Among 12 crystals of space group P3m1, the crystal with a density of 5.22 g/cm³, within 0.10 g/cm³, was searched for by calculating candidates individually with MS-B86bl in VASP.

The mean atomic mass, which is already known for every candidate, is listed below.

| candidate | mean atomic mass (u) |
|---|---|
| AlIn3P3N | 59.80 |
| Al2InP3 | 43.62 |
| ZnHgSeS | 94.25 |
| MgCd2O3 | 49.52 |
| GaInSb2 | 107.02 |
| Al2BP3 | 26.28 |
| AlIn3As3N | 76.28 |
| Al6SbP5 | 36.54 |
| In6SbP5 | 80.46 |
| Ga6SbP5 | 57.91 |
| AlIn3Sb3N | 93.84 |
| SiC | 20.05 |

The selection relied on a trend seen in earlier results for crystals of space group P3m1, in which a higher mean atomic mass usually accompanies a higher density. For the first candidate, Al2BP3, the calculation gave 2.45 g/cm³. The result lies below the target. The next candidate, ZnHgSeS, has a higher mean atomic mass (94.25 u) and gave 6.31 g/cm³. Linear estimation from the two most recent results points to a mean atomic mass of about 75.06 u. Among the remaining crystals, AlIn3As3N, with 76.28 u, is closest and gave 5.26 g/cm³. This crystal thus satisfies the target of 5.22 g/cm³ and concludes the search.